## Reaching a chosen mean nearest-neighbour distance in WMo3N4 (P2/m) by adjusting biaxial strain in the (010) plane

For WMo3N4 (P2/m), we search for the biaxial strain in the (010) plane that yields a mean nearest-neighbour distance of 2.185 Å, allowing a deviation of 0.002 Å. Each trial is a calculation with PET-OMAD-S in UPET. The calculations, however, can only be carried out at -1.2, 0, +1.2 and +2.4 %, and at no other settings.

Starting at 0 %, we obtain 2.158 Å. The result up to this point is too low. It is known that stretching a crystal usually moves its atoms apart, so the setting has to be shifted accordingly, and with +1.2 % the calculation gives 2.171 Å.

If the last two results are joined by a straight line, the target falls at about +2.5 %. The closest setting on offer is +2.4 %, which gives 2.184 Å. This lies within the tolerance of the target, so the search ends here.